Target: electron affinity = 2.7 eV ± 0.1 eV. Candidates: 9 films with (11-20) faces. Method: PBE in VASP, one candidate per run. All calculations use structures previously relaxed with r2SCAN. For each candidate, the band gap is available from earlier calculations. The values are these:

```json
[
  {"candidate": "Si3Ge2Sn(11-20)", "crystal structure": "P3m1", "film": "4.0 Å, H-capped", "band gap (eV)": 2.05},
  {"candidate": "CdZnS2(11-20)", "crystal structure": "R3m", "film": "5.9 Å", "band gap (eV)": 2.04},
  {"candidate": "CaCd2P2(11-20)", "crystal structure": "P-3m1", "film": "8.5 Å", "band gap (eV)": 0.74},
  {"candidate": "Zr2HfS6(11-20)", "crystal structure": "P-3m1", "film": "7.0 Å", "band gap (eV)": 1.10},
  {"candidate": "CdSe(11-20)", "crystal structure": "wurtzite", "film": "8.6 Å", "band gap (eV)": 1.58},
  {"candidate": "GeSnTeSe(11-20)", "crystal structure": "R3m", "film": "6.3 Å", "band gap (eV)": 0.62},
  {"candidate": "MgCdSeS(11-20)", "crystal structure": "P3m1", "film": "4.2 Å", "band gap (eV)": 2.79},
  {"candidate": "MgZnO2(11-20)", "crystal structure": "R-3m", "film": "7.5 Å", "band gap (eV)": 0.75},
  {"candidate": "ScAlO3(11-20)", "crystal structure": "R3c", "film": "10.1 Å", "band gap (eV)": 3.88}
]
```

Among films with (11-20) faces, a larger band gap has in earlier results mostly gone with a smaller electron affinity. The choice of candidates follows this rule.

Run 1: GeSnTeSe(11-20), 4.2 eV. Since the value lies above the target, MgCdSeS(11-20) is chosen for its larger band gap of 2.79 eV. It yields 3.5 eV. The result exceeds the target. The next candidate has a larger band gap: ScAlO3(11-20) (3.88 eV), giving 2.7 eV. This is the crystal sought. The search is complete after three runs.